In this exercise, the strain along [010] under uniaxial stress is varied until the volume per atom of Sr2HfTiO6 (Pmm2) equals 12.97 Å³ within 0.01 Å³. The values are calculated with PBEsol using VASP. The search is restricted to the settings at which runs can be performed, namely -1, 0, +1 and +2 %.

We begin at 0 %, which yields 12.91 Å³. As the value found so far is too low and stretching a crystal usually gives it more volume, the search continues with +1 %. The result at this setting is 12.97 Å³. This lies within the tolerance of the target, and the search ends here after two runs.